The search looks among 10 crystals that contain germanium for one with a minimum direct gap of 0.825 eV, within 0.200 eV. Candidates are calculated one by one with LAK in VASP. Structures used here come from an earlier relaxation with PBE.

Below, each candidate is listed with its known mean atomic mass.

| candidate | mean atomic mass (u) |
|---|---|
| Cs2GeF6 (Fm-3m) | 50.27 |
| Si9Ge (I-4m2) | 32.54 |
| SiGe3S8 (C2) | 41.87 |
| ZrHfGe2O8 (I-4) | 45.25 |
| Y2SiGeO7 (Cm) | 35.50 |
| SiGe (P6_3mc) | 50.36 |
| CdGeP2 (I-42d) | 61.75 |
| Si2GeSn (P-4m2) | 61.88 |
| GeSnC2 (P3m1) | 53.84 |
| Si5GeN8 (Pm) | 23.22 |

For crystals that contain germanium, earlier results link the mean atomic mass to the minimum direct gap: where the mean atomic mass is higher, the minimum direct gap is mostly smaller. The choice of candidates follows this.

A first calculation for Y2SiGeO7 yields 4.967 eV.

Since the value is above the target, CdGeP2 is chosen for its higher mean atomic mass of 61.75 u. Its result is 1.496 eV.

With the value too high, the next candidate is Si2GeSn, with a higher mean atomic mass (61.88 u). It yields 0.833 eV.

This crystal satisfies the target, and no further candidates are needed.